The aim of this search is to find which of 10 crystals that contain germanium has a minimum direct gap of 0.616 eV, within 0.100 eV. The minimum direct gap is calculated with r2SCAN in VASP for one candidate at a time. The geometries were taken from an earlier relaxation with PBE.

The mean atomic mass of every candidate is already known and is listed in the following table.

```
candidate    structure  mean atomic mass (u)
Ge2Sn2Te3Se         Cm                105.56
Ga2SiGeO7           Cm                 32.01
Mg2HfGeO6           R3                 39.57
CsGeI2Cl          Pmmm                 98.96
SiGe7Sn2C10         C2                 44.70
SiGe2SnO8          P-1                 35.00
GeSn3O8           P2/m                 46.40
GeBi2Te2Se2       Pmm2                129.10
LaNbGe2O6         Amm2                 47.31
TiGe3O8           C2/m                 32.81
```

The choice was guided by a trend seen in earlier results for crystals that contain germanium, namely that a higher mean atomic mass mostly comes with a smaller minimum direct gap.

The first candidate is CsGeI2Cl, and its minimum direct gap comes out as 2.219 eV. The value exceeds the target, and the search therefore moves to a higher mean atomic mass. For GeBi2Te2Se2, with a mean atomic mass of 129.10 u, the result is 0.202 eV. This is too low, so a crystal with a lower mean atomic mass is tried next: Ge2Sn2Te3Se, whose mean atomic mass is 105.56 u. It gives 0.592 eV. With 0.592 eV, Ge2Sn2Te3Se meets the target of 0.616 eV, and the search ends after three runs.